# Locating the strain along [0001] under uniaxial stress at which Mn2NiCuSb2 (R3m) reaches a set density

The aim is to find the strain along [0001] under uniaxial stress at which Mn2NiCuSb2 (R3m) has a density of 7.60 g/cm³, to within 0.01 g/cm³. Calculations use PBEsol in VASP. The setting can take the values -1.6, -0.8, 0, +0.8 and +1.6 %, and runs at intermediate settings are not possible.

We start at +0.8 % and obtain 7.63 g/cm³. Setting +1.6 % is tried next and gives 7.60 g/cm³. The choice follows from the last result being too high, since stretching a crystal usually lowers its density. That meets the target of 7.60 g/cm³ within the tolerance. The search ends after two runs.